Which of the crystals that contain silicon reaches the wanted minimum direct gap?

The goal is a minimum direct gap of 1.8 eV, within 0.2 eV, among 8 crystals that contain silicon. We calculate candidates one by one with rSCAN in VASP 6.6.1. The crystal structures used here are relaxed beforehand with LDA. For each candidate we already know the mean atomic mass, as listed below.

\begin{tabular}{lrr}
\hline
candidate & structure & mean atomic mass (u) \\
\hline
SiSe2O6 & P2\_1/c & 31.3 \\
Si3N4 & Fd-3m & 20.0 \\
ZnCu2SiS4 & I-42m & 43.6 \\
ZnCu2SiTe4 & I-42m & 91.4 \\
Si3N4 & I-43d & 20.0 \\
SiGe3 & P6\_3mc & 61.5 \\
Ca4SiIBr3 & P-43m & 61.7 \\
ZnCu2SiSe4 & I-42m & 67.1 \\
\hline
\end{tabular}

For crystals that contain silicon, earlier results link a higher mean atomic mass to a smaller minimum direct gap in most cases, and we pick candidates accordingly.

First comes SiGe3, with a result of 0.6 eV. We need a higher result, so we take ZnCu2SiS4, with a lower mean atomic mass of 43.6 u. The calculation gives 1.8 eV. This is the crystal we look for, and no further candidates are needed.